The share of Se replaced by O needed for a chosen mean nearest-neighbour distance in ZnSe (zinc blende)

For ZnSe (zinc blende), which share of Se replaced by O brings the mean nearest-neighbour distance to 2.184 Å, within 0.020 Å? We calculate it with AM05, using SIESTA. The settings we can actually compute are 0, 25, 50, 75 and 100 %, and no others.

The first run, at 0 %, gives 2.447 Å.

The first run used an end of the available range and gave a value above the target. Only settings on one side remain, so 25 % is run next. It gives 2.187 Å.

25 % gives 2.187 Å, which is within range of 2.184 Å. We are done after two runs.